## Finding, among crystals that contain yttrium, a crystal that meets a required formation energy

Among 14 crystals that contain yttrium, we look for one whose formation energy comes to -2.00 eV/atom within 0.10 eV/atom, calculating the formation energy with PBEsol in Quantum ESPRESSO for one candidate after another.

For each of the candidates, the volume per atom has been determined in previous calculations. The values are as follows.

```
candidate                 volume per atom (Å³)
Y2TeSe2 (I-4m2)                           32.9
Y2Ge2O7 (C2/m)                            14.0
LaYCF (P3m1)                              17.3
YAlO3 (R-3c)                              10.1
YSc3InN5 (Imm2)                           12.1
YRe2GeC (Cmcm)                            15.8
YScO3 (cubic perovskite)                  12.5
YScN2 (Cm)                                12.8
LaYScBiO6 (Pm)                            15.1
YVAl6 (Cmmm)                              16.6
BaY2Zr (P-6m2)                            31.7
Y3Sc2GaN6 (Cm)                            12.5
YGaN2 (P-4m2)                             14.5
Y3PbS4 (Pm-3m)                            21.6
```

Previous calculations on crystals that contain yttrium indicate that the formation energy is mostly higher where the volume per atom is larger. This relation, limited to crystals that contain yttrium, is used to choose the next candidate. Taking YVAl6 as the first candidate, we obtain a formation energy of -0.25 eV/atom. Being too high, this points towards a smaller volume per atom. The candidate YAlO3, with a volume per atom of 10.1 Å³, gives -3.41 eV/atom. Taking the last two results as lying on a straight line, one expects the target near a volume per atom of 13.0 Å³. We therefore calculate YScN2, whose volume per atom of 12.8 Å³ is the closest left, and obtain -1.94 eV/atom. YScN2 meets the target with -1.94 eV/atom, after three runs in all.